**Search for a target band gap among films that contain gallium**

The question is which of 10 films that contain gallium has a band gap of 1.3 eV, within 0.1 eV. The band gap is calculated for one candidate at a time with PBEsol in VASP.

For each candidate, the mean nearest-neighbour distance has already been calculated. The values are as follows.

| candidate | crystal structure | film | mean nearest-neighbour distance (Å) |
|---|---|---|---|
| GaInPt(110) | half-Heusler | 10.9 Å | 2.627 |
| ScGa2InO6(10-10) | P-3m1 | 5.7 Å | 1.943 |
| Al3GaSb4(11-20) | R3m | 4.4 Å | 2.618 |
| GaRu2P(100) | P2_1 | 9.4 Å | 2.329 |
| AlGa2InP4(010) | Cm | 9.8 Å | 2.357 |
| MgSc2Ga2(100) | P4/mbm | 3.6 Å | 2.770 |
| GaBP2(11-20) | P3m1 | 7.0 Å | 2.028 |
| GaIn2(010) | Fmmm | 11.9 Å | 2.992 |
| Ga2InSb3(11-20) | P3m1 | 8.8 Å | 2.671 |
| Al2GaSb3(010) | Imm2 | 13.1 Å | 2.659 |

In earlier results for films that contain gallium, the mean nearest-neighbour distances and band gaps mostly move in opposite directions: a larger mean nearest-neighbour distance goes with a smaller band gap. The search draws on this.

1. The first calculation concerns GaIn2(010). Its band gap comes out at 0.0 eV.
2. The result lies below the target. Moving to a smaller mean nearest-neighbour distance, the next candidate is AlGa2InP4(010) (2.357 Å), which gives 1.5 eV.
3. To bring the result down, a candidate with a larger mean nearest-neighbour distance is needed. The next calculation is for Al3GaSb4(11-20), with a mean nearest-neighbour distance of 2.618 Å, and gives 1.3 eV.

This lies within the tolerance, and the crystal is accordingly the one being looked for.